Here is how I searched 10 crystals that contain molybdenum for a volume per atom of 12.33 Å³, to within 0.20 Å³. Each candidate was calculated separately with MACE-MPA-0 in MACE.

I already had the mean atomic mass for all of them:

```
candidate,structure,mean atomic mass (u)
TiMo3CN,Imm2,60.3
WMo3,C2/m,117.9
W3Mo,Cmcm,161.9
WMo3N4,Fmm2,66.0
HfTi2MoN4,P4/mmm,53.3
CoNiMo,I4mm,71.2
NbMo,I4_1/amd,94.4
AlCu2Mo,F-43m,62.5
TaCrMo2N4,P-6m2,60.1
FeMo3N4,P2/m,50.0
```

I chose with one rule in mind: for crystals that contain molybdenum, earlier results show the mean atomic mass and the volume per atom mostly rise together, so a higher mean atomic mass points to a larger volume per atom. For FeMo3N4, my first calculation, I got 9.57 Å³. As the last result was too low, the search moved to a higher mean atomic mass and took CoNiMo (71.2 u), giving 12.50 Å³. CoNiMo comes out at 12.50 Å³, so the search ended there, after two runs in all.